Which of 11 crystals that contain potassium reaches a maximum zone-centre phonon frequency without LO shift of 571.0 cm⁻¹, within 20.0 cm⁻¹? To answer this, I computed the maximum zone-centre phonon frequency without LO shift of one candidate at a time with SevenNet-l3i5 in SevenNet. The bulk modulus of every candidate is known from earlier calculations and is given in the following table.

| candidate | structure | bulk modulus (GPa) |
|---|---|---|
| KLaIrO4 | I4mm | 122 |
| RbKNb2O6 | P4/mmm | 173 |
| KHgCl3 | cubic perovskite | 27 |
| K5Br4Cl | I4/mmm | 14 |
| KLaRu2O6 | P4/mmm | 168 |
| RbKCa2F6 | Fm-3m | 46 |
| KBiF4 | Cmmm | 27 |
| KTlI2 | P-3m1 | 13 |
| Cs4KF5 | C2/m | 20 |
| KAgMo2C2 | P-6m2 | 95 |
| K2NbBiO6 | Fm-3m | 126 |

Within crystals that contain potassium, earlier calculations show that the maximum zone-centre phonon frequency without LO shift mostly rises together with the bulk modulus, such that a higher bulk modulus means a higher maximum zone-centre phonon frequency without LO shift. The search followed this trend.

I began with RbKNb2O6 and found a maximum zone-centre phonon frequency without LO shift of 773.9 cm⁻¹.

This is too high, so I turned to a crystal with a lower bulk modulus: KLaIrO4, whose bulk modulus is 122 GPa. It gave 561.2 cm⁻¹.

With this result inside the tolerance, I identified this crystal as the one sought.